**A target longitudinal speed of sound in crystals that contain copper**

Out of 13 crystals that contain copper, we want the one with a longitudinal speed of sound of 4.60 km/s, give or take 0.10 km/s. Each candidate gets its own AM05 run in SIESTA 5.4.2.

First, the mean atomic mass. We already have it for all of them:

| candidate | mean atomic mass (u) |
|---|---|
| CdCuS2 (P3m1) | 60.02 |
| NiCu2 (fluorite) | 61.93 |
| SrCu2S2 (I4/mmm) | 55.77 |
| HfCu (CsCl type) | 121.02 |
| BaCu2S2 (I4/mmm) | 65.71 |
| InCuO2 (R-3m) | 52.59 |
| NbCu3Se4 (P-43m) | 74.93 |
| Cu2PbS2 (I4/mmm) | 79.68 |
| CuAgBr2 (P-4m2) | 82.81 |
| GaCu6Sb (Pmm2) | 71.59 |
| GaCuO2 (R-3m) | 41.32 |
| Cu3AgBr4 (P-43m) | 77.27 |
| ScIn2Cu3O6 (C2/m) | 46.77 |

In crystals that contain copper, earlier results link the two the other way round. A higher mean atomic mass mostly means a lower longitudinal speed of sound. We let that steer the choice.

Let's begin with CuAgBr2. We get 2.89 km/s. Below target. Next is GaCuO2, whose mean atomic mass is lower, at 41.32 u. We get 6.23 km/s. From the last two points, a straight line gives a mean atomic mass of roughly 61.57 u. NiCu2 is closest among the rest, at 61.93 u. We get 4.71 km/s. Linear estimate: a mean atomic mass of about 63.42 u. Closest remaining: BaCu2S2, at 65.71 u. Value: 4.62 km/s. So this is the crystal we were looking for.